The task is to find the thickness of a film with (100) faces that brings the ionisation energy of Si2CN4 (Aea2) to 6.48 eV. A deviation of up to 0.01 eV is accepted. We use PBEsol in GPAW. Only the settings 5.5, 8.3, 11 and 13.8 Å are available for runs.

At 11 Å, the first run yields 6.62 eV. The result exceeds the target. We need a second point to find the direction. At 5.5 Å we get 6.47 eV. The value falls within the tolerance. The search took two runs in all.